Calculations with PBEsol in GPAW are used to find, among 12 mercury-doped crystals, one whose substitution energy equals 0.8 eV within 0.1 eV. One candidate is calculated at a time.

Values of distance to the site's neighbours from earlier calculations are available for all candidates and are shown here.

```
candidate	crystal structure	defect	mean distance to neighbours (Å)
AlGa2InAs4	Pm	Hg-doped, cell of 32 atoms	2.6054
MgAlB4	Immm	Hg-doped, cell of 24 atoms	2.5438
Ga2TeS2	I4_1md	Hg-doped, cell of 30 atoms	2.6307
Al2AsP	R3m	Hg-doped, +4.5% biaxial strain in the (0001) plane, cell of 28 atoms	2.6119
Al2B3P5	Cm	Hg-doped, cell of 30 atoms	2.4337
AlCuGeSe4	I-4	Hg-doped, cell of 35 atoms	2.6288
Al5InSb6	C222	Hg-doped, cell of 24 atoms	2.7711
TiNbAlC	P-6m2	Hg-doped, cell of 32 atoms	2.9775
InCuSe2	I-42d	Hg-doped, cell of 32 atoms	2.6677
AlInAsP	R3m	Hg-doped, cell of 28 atoms	2.5445
CuH	wurtzite	Hg-doped, cell of 36 atoms	2.1872
KGa3	F222	Hg-doped, cell of 24 atoms	2.7793
```

Earlier results for mercury-doped crystals show that those with a larger distance to the site's neighbours mostly have a lower substitution energy. This guides the choice of the next candidate. For Hg-doped AlInAsP, the first crystal calculated, the substitution energy is 1.4 eV. The value is above the target. Next comes a crystal with a larger distance to the site's neighbours: Hg-doped InCuSe2, at 2.6677 Å. Its result is 0.8 eV. This value lies within the tolerance, which identifies the crystal sought. The search stops after two runs.